Question for this entry: at which pressure does the lattice parameter a of CaHfFe2O6 (R32) come to 5.313 Å (within 0.002 Å)? I answer it with PBEsol runs in VASP. For this, I am restricted to runs at 0, 1.5, 3 and 6 GPa.

First setting tried: 3 GPa. Result: 5.307 Å. The current value is too low, and pressure usually shortens the lattice parameters. That points me to 0 GPa, which came out at 5.328 Å.

By a straight line through the last two results, the target lies at about 2.1 GPa. I ran the nearest setting, 1.5 GPa, and got 5.317 Å. The search ends here. 5.313 Å lies between what 1.5 GPa and 3 GPa give, and there is nothing available between them. Both results are outside tolerance. Closest: 1.5 GPa, 5.317 Å. Linear estimate for the target: about 2.1 GPa.